Goal: find the biaxial strain in the (001) plane at which the volume per atom of GaInSbP (Pmm2) reaches 27.44 Å³, within 0.06 Å³. Calculated with PBE in VASP 6.6.1. Settings are limited to -2, -1, 0, +1 and +2 %. Other values cannot be run.

At 0 % the value is 28.11 Å³. Value too high at this point. Stretching a crystal usually gives it more volume, so we try -2 % next. The run gives 27.48 Å³. That is within the tolerance. We stop here.